# Search among films with (11-20) faces for a target electron affinity

A crystal with an electron affinity of 4.4 eV, within 0.1 eV, is sought among 8 films with (11-20) faces. One candidate at a time is calculated with PBE+rVV10L in VASP 6.6.1. All crystal structures had previously been relaxed using PBEsol. For each candidate, the band gap has been calculated before. These values are summarised in the table that follows.

| candidate | crystal structure | film | band gap (eV) |
|---|---|---|---|
| Ge(11-20) | P6_3/mmc | 4.0 Å, H-capped | 2.69 |
| MgTiBi2O6(11-20) | R-3 | 11.3 Å | 1.97 |
| ZrSiC2(11-20) | R3m | 6.6 Å | 0.74 |
| InN(11-20) | wurtzite | 7.1 Å | 0.52 |
| Pb2SeS(11-20) | R-3m | 4.2 Å | 1.62 |
| Sn3Te2Se(11-20) | P-3m1 | 8.7 Å | 0.44 |
| BeGeAs2(11-20) | R3m | 3.8 Å | 0.89 |
| MgSnN2(11-20) | R3m | 6.8 Å | 0.42 |

We rely on a trend found in earlier results for films with (11-20) faces. A larger band gap there mostly comes with a smaller electron affinity. This trend informs which candidate to try. The first candidate is Ge(11-20), with an electron affinity of 2.7 eV. The result is below the target. A smaller band gap is chosen next: BeGeAs2(11-20), with 0.89 eV, which gives 4.4 eV. The result agrees with the target of 4.4 eV within the tolerance. This crystal is the one looked for.